We are given 11 crystals that contain indium and need one with an effective electron mass of 0.262 mₑ, to within 0.010 mₑ. Candidates are calculated one by one using PBEsol in VASP.

From earlier calculations we already have the minimum direct gap for every candidate:

```
candidate            minimum direct gap (eV)
LiIn3P2Te2 (P-4m2)                     0.692
LaSc4InN6 (C2/m)                       1.388
Rb2InAgCl6 (Fm-3m)                     0.764
LaInTeSe (R3m)                         1.367
Cs2LiInBr6 (P4/mmm)                    0.611
Al2In2AsP3 (Amm2)                      1.219
AlInCu2O4 (Imm2)                       1.115
YSc2InN4 (P4mm)                        0.308
LiInS2 (I4_1/amd)                      1.545
Sc6GaInN8 (C2/m)                       0.549
InBiO3 (R32)                           1.671
```

Among crystals that contain indium, earlier results show that the effective electron mass is mostly larger where the minimum direct gap is larger. This rule guides the search. A first calculation on YSc2InN4 returns 0.236 mₑ. As the value falls short of the target, the next candidate should have a larger minimum direct gap. This is Sc6GaInN8, at 0.549 eV, which gives 0.268 mₑ. So Sc6GaInN8 is the answer, with 0.268 mₑ, found after two runs.